**Finding the pressure that gives TiAl (P4/mmm) the wanted volume per atom**

So here's the problem: for TiAl (P4/mmm), what pressure gives a volume per atom of 15.961 Å³, to within 0.050 Å³? We'll work it out with PBE calculations in CP2K. The set of possible runs is limited to 0, 2, 4, 6 and 8 GPa.

The first run, at 0 GPa, gives 16.239 Å³.

The current value is too high. It is known that pressure lowers the volume per atom. Following that, the next setting is 2 GPa, with a result of 15.963 Å³.

This result is within the tolerance, which ends the search.